Which of these 10 crystals of space group R3m reaches a minimum direct gap of 0.796 eV (within 0.070 eV)? We check one candidate after another with r2SCAN calculations in VASP 6.6.1. The table below gives the mean atomic mass of each candidate, which is known beforehand.

```
candidate,mean atomic mass (u)
ZnCd3SeS3,72.22
GaIn3P4,67.26
Y2ScInN4,49.20
ZnIn4P4S,68.06
InBSbAs,80.58
Al2Ga2InSb5,91.70
Zn8Se5S3,63.38
AlIn4As5,86.09
Mg4Zn3O7,28.95
HgZnTe2,130.29
```

Earlier results for crystals of space group R3m show that those with a higher mean atomic mass mostly have a smaller minimum direct gap. We use that to pick the next candidate.

Starting with Y2ScInN4, we get 1.892 eV. Too high, so the next candidate should have a higher mean atomic mass. We take InBSbAs (80.58 u) and get 0.261 eV. A straight line through the last two results puts the target at a mean atomic mass of about 70.29 u. Of the candidates left, ZnCd3SeS3 comes nearest (72.22 u), and it gives 1.535 eV. We stopped here without a match. Going by the results so far and the rule we searched with, the crystal we want should have a mean atomic mass between 72.22 u and 80.58 u, but none of the untried candidates falls in that range. The closest we got was InBSbAs, at 0.261 eV.